This section searches 10 films with (11-20) faces for an ionisation energy of 4.89 eV ± 0.06 eV. Calculations use WC in SIESTA, one candidate at a time. Structure relaxation was carried out with r2SCAN prior to the calculations reported here. The band gap of each candidate is known from earlier calculations:

```
candidate          crystal structure    film  band gap (eV)
AlGa2As3(11-20)                 P3m1   8.0 Å          1.099
GaAlN2(11-20)                   P3m1   6.3 Å          2.304
Ga2In3As5(11-20)                 R3m   8.4 Å          1.073
SiC2(11-20)                     P3m1   5.9 Å          0.377
In5Sb2AsP2(11-20)                R3m   6.5 Å          0.479
K4HgP2(11-20)                   R-3m   5.6 Å          1.074
AlInO3(11-20)                    R3c  10.3 Å          1.841
ZnIn4P4S(11-20)                  R3m   6.2 Å          0.727
YAlO3(11-20)                    R-3c  10.6 Å          4.146
Al3AsPN(11-20)                  P3m1   7.3 Å          1.316
```

Among films with (11-20) faces, a larger band gap has mostly gone with a higher ionisation energy in earlier results, and the search uses this. AlGa2As3(11-20) is calculated first. Result: 5.05 eV. Above target. A candidate with a smaller band gap is taken: Ga2In3As5(11-20), band gap = 1.073 eV, giving 4.93 eV. This is the crystal being searched for, and the search ends.